We search 16 crystals of four elements for an effective electron mass of 0.313 mₑ, within 0.050 mₑ. Each candidate needs its own calculation. These use PBE in the unnamed plane-wave code. The table below lists the minimum direct gap of each candidate from earlier calculations.

| candidate | minimum direct gap (eV) |
|---|---|
| LaAl2BiO6 (R32) | 2.781 |
| Sc3Al2InN6 (P4mm) | 0.476 |
| BeCdSn2P4 (I-4) | 0.719 |
| MgZnSn4O10 (Amm2) | 1.426 |
| SrSn2PbO6 (Fm-3m) | 1.056 |
| Cs2RbPb3I9 (P-3m1) | 1.478 |
| ZrHf2SnO8 (R3m) | 2.986 |
| Zr2HfSnO8 (I-42m) | 3.717 |
| Sc2AlBiO6 (R3) | 2.634 |
| Sr2SiN2Cl2 (C2/m) | 3.095 |
| Mg6TeSe4S (P3m1) | 1.532 |
| Sc3AlGaN5 (R3m) | 1.573 |
| Zn2Cd2SeS3 (P3m1) | 0.650 |
| Y2TaAsO8 (Cm) | 3.188 |
| Zr2HfTiO8 (Pmm2) | 2.301 |
| ScInCu2O4 (P-3m1) | 0.970 |

The choice is guided by earlier results for crystals of four elements. In those, the minimum direct gap and the effective electron mass mostly increase together. A larger minimum direct gap therefore points to a larger effective electron mass.

1. Sr2SiN2Cl2 is calculated first. Its effective electron mass is 0.462 mₑ.
2. We are above the target. Next is LaAl2BiO6, with a smaller minimum direct gap of 2.781 eV. Its result is 0.333 mₑ.

This crystal meets the tolerance. The search ends after two runs.